## Which of the crystals that contain lanthanum has the wanted formation energy

There are 11 crystals that contain lanthanum to choose from. We want one with a formation energy of -0.75 eV/atom, give or take 0.10 eV/atom. We calculate one candidate at a time with r2SCAN in the unnamed code. Below is the mean nearest-neighbour distance of each candidate. These numbers are from earlier calculations.

\begin{tabular}{lrr}
\hline
candidate & structure & mean nearest-neighbour distance (Å) \\
\hline
LaZnAl & P-6m2 & 2.87 \\
LaGa2Ag3O6 & C2/m & 2.07 \\
LaSi & Pnma & 2.84 \\
La2Pd4AsP3 & Amm2 & 2.55 \\
CaLaAgTeO6 & F-43m & 2.14 \\
La2MnCdO6 & R-3 & 2.03 \\
SrLa2O4 & Cmcm & 2.42 \\
LaZnNiSi & Cmmm & 2.54 \\
LaNbO4 & I4\_1/a & 1.97 \\
LaCuAuGe2 & I-4m2 & 2.68 \\
Ba3LaBi2 & Immm & 3.58 \\
\hline
\end{tabular}

Among crystals that contain lanthanum, a larger mean nearest-neighbour distance mostly goes with a higher formation energy. This is known from earlier results. It guided my choice.

We start with LaZnAl. The result is -0.44 eV/atom. The value is too high, so the next crystal needs a smaller mean nearest-neighbour distance. We try LaSi (2.84 Å) and get -0.80 eV/atom. This is within the tolerance of the target. So this is the crystal we were looking for.